Among 11 crystals of four elements, which reaches an effective hole mass of 7.8 mₑ to within 0.2 mₑ? Quantum ESPRESSO calculations with RPBE, one candidate at a time, will tell. All crystal structures had been relaxed with PBEsol before these calculations.

Table: band gap of each candidate, from earlier calculations.

```
candidate,structure,band gap (eV)
K3Mo2BrO7,P6_3/mmc,3.2
Li2TaNbO6,R-3,3.0
MgAlInO4,R3m,2.8
TiHgB2O6,R-3,2.2
ScAlBi2O6,R3m,2.7
Zn3HgSeS3,P3m1,1.0
YV2BiO8,I-4,2.5
ZrTiGe2O6,I4mm,1.7
K3Mo2IO7,P6_3/mmc,2.9
Cs2LiBiBr6,Fm-3m,3.0
Al2Ga2InP5,R3m,1.4
```

Guide for the choice: in earlier results for crystals of four elements, the effective hole mass was mostly larger where the band gap was larger.

The first candidate is Li2TaNbO6, with an effective hole mass of 1.8 mₑ.

Below the target. Next is K3Mo2BrO7, whose band gap is larger at 3.2 eV, with a result of 7.7 mₑ.

It meets the target 7.8 mₑ, and the search ends with this crystal.